## GaP (zinc blende): setting the mean nearest-neighbour distance by biaxial strain in the (001) plane

The aim is to find the biaxial strain in the (001) plane at which the mean nearest-neighbour distance of GaP (zinc blende) reaches 2.3376 Å, to within 0.0020 Å. Calculations with SCAN in VASP are used for this. The choice of setting is confined to -2.4, -1.2, 0, +1.2 and +2.4 %.

First run: 2.3617 Å at 0 %.

The value so far is too high. Since stretching a crystal usually moves its atoms apart, the next setting is -2.4 %, which gives 2.3382 Å. This is within the tolerance, so the search ends.